# Exercise: screening chromium-doped crystals that contain oxygen for a target substitution energy

There are 9 candidates, all of them chromium-doped crystals that contain oxygen. We want one with a substitution energy of 1.075 eV, accurate to 0.200 eV. The calculations use PBEsol, run in the unnamed plane-wave code. The table lists the distance to the site's neighbours of each candidate. These values come from earlier calculations.

```
candidate  crystal structure                      defect  mean distance to neighbours (Å)
NiMoO4                  P2/c  Cr-doped, cell of 24 atoms                            1.951
SiO2                P4_2/mnm  Cr-doped, cell of 48 atoms                            1.866
ZrSiO4              I4_1/amd  Cr-doped, cell of 48 atoms                            1.736
GeNi2O4               spinel  Cr-doped, cell of 28 atoms                            1.995
Rh2WO6              P4_2/mnm  Cr-doped, cell of 36 atoms                            1.909
VO2                     Pnma  Cr-doped, cell of 24 atoms                            1.927
CaV2O5                  Pmmn  Cr-doped, cell of 32 atoms                            1.734
Mg2VO4                spinel  Cr-doped, cell of 28 atoms                            1.810
TiNiO3                   R-3  Cr-doped, cell of 40 atoms                            1.983
```

Earlier results give us a guide for chromium-doped crystals that contain oxygen. In them, the distance to the site's neighbours and the substitution energy mostly move in opposite directions. So a larger distance to the site's neighbours points to a lower substitution energy.

The first candidate is Cr-doped GeNi2O4. Its substitution energy comes out as −1.949 eV.

This is too low. So we choose a crystal with a smaller distance to the site's neighbours: Cr-doped SiO2, with 1.866 Å. It gives 3.113 eV.

The linear estimate gives a distance to the site's neighbours of 1.918 Å. The best match left is Cr-doped Rh2WO6, at 1.909 Å. The calculation gives 1.465 eV.

A straight line through the last two results puts the target at a distance to the site's neighbours of about 1.919 Å. Of the remaining crystals, Cr-doped VO2 comes nearest, with 1.927 Å. It gives 1.152 eV.

The tolerance is met. We have found the crystal after four runs.